**Identifying a crystal with the required effective electron mass from among crystals that contain aluminium**

The task is to find which of 11 crystals that contain aluminium has an effective electron mass of 0.33 mₑ, to within 0.01 mₑ. The effective electron mass is calculated for one candidate at a time with PBE in Elk 10.4.9. Previous calculations provide the minimum direct gap for each candidate, as follows.

```json
[
  {"candidate": "NaAlO2", "structure": "R-3m", "minimum direct gap (eV)": 4.76},
  {"candidate": "ScAlN2", "structure": "P4/mmm", "minimum direct gap (eV)": 0.75},
  {"candidate": "AlP", "structure": "zinc blende", "minimum direct gap (eV)": 3.08},
  {"candidate": "AlAgO2", "structure": "R3m", "minimum direct gap (eV)": 1.59},
  {"candidate": "AlN", "structure": "wurtzite", "minimum direct gap (eV)": 4.06},
  {"candidate": "Al2SbAs", "structure": "P-4m2", "minimum direct gap (eV)": 0.68},
  {"candidate": "ScAlN2", "structure": "R-3m", "minimum direct gap (eV)": 2.57},
  {"candidate": "AlAs", "structure": "zinc blende", "minimum direct gap (eV)": 1.76},
  {"candidate": "Al3SbAsP", "structure": "P3m1", "minimum direct gap (eV)": 0.56},
  {"candidate": "Al4As3P", "structure": "P-43m", "minimum direct gap (eV)": 1.39},
  {"candidate": "AlAgO2", "structure": "R-3m", "minimum direct gap (eV)": 1.71}
]
```

For crystals that contain aluminium, previous results indicate that the effective electron mass is mostly larger where the minimum direct gap is larger. The choice of the next candidate follows this trend.

1. First candidate: ScAlN2 (P4/mmm), giving an effective electron mass of 0.25 mₑ.
2. The value falls short of the target. We therefore moved to AlAgO2 (R-3m), whose minimum direct gap is larger at 1.71 eV, and obtained 0.27 mₑ.
3. The last two results, joined by a straight line, point to a minimum direct gap of about 4.59 eV. NaAlO2, with 4.76 eV, is the closest remaining candidate and gives 0.38 mₑ.
4. From the last two results, a linear estimate puts the target at a minimum direct gap of roughly 3.37 eV. Among those left, AlP is nearest with 3.08 eV. It yielded 0.33 mₑ.

This crystal fits the target, and the search stops here.